Out of 12 crystals of space group P3m1 that contain arsenic, one is sought whose maximum zone-centre phonon frequency without LO shift equals 647.96 cm⁻¹ within 10.00 cm⁻¹. The maximum zone-centre phonon frequency without LO shift is computed candidate by candidate with LDA in VASP 6.6.1.

The starting point is the bulk modulus of each candidate, taken from earlier calculations. The table lists them.

| candidate | bulk modulus (GPa) |
|---|---|
| Al3As2P | 79.8 |
| Ga3SbAsP | 70.3 |
| Zn2AsBr | 42.9 |
| GaB2SbAs2 | 101.7 |
| Al3Ga3As5P | 77.5 |
| Ga3AsP2 | 84.6 |
| Al2BiAs | 56.4 |
| AlGa2As3 | 75.0 |
| Al2AsP | 82.0 |
| B3SbAsP | 137.7 |
| Al3AsP2 | 84.5 |
| Mg2AsI | 27.6 |

The choice among candidates rests on a trend seen earlier for crystals of space group P3m1 that contain arsenic. There, a higher maximum zone-centre phonon frequency without LO shift mostly accompanies a higher bulk modulus.

The search starts with Al2AsP, which gives 455.84 cm⁻¹.

The result is below the target. Moving to a higher bulk modulus leads to B3SbAsP, whose bulk modulus is 137.7 GPa. The calculation gives 763.60 cm⁻¹.

The target lies below this value. The next crystal should have a lower bulk modulus, and Ga3AsP2, at 84.6 GPa, is chosen. Its result is 373.17 cm⁻¹.

The target lies above this value. The next crystal should have a higher bulk modulus, and GaB2SbAs2, at 101.7 GPa, is chosen. Its result is 644.28 cm⁻¹.

With this result the sought crystal is found. The search is complete.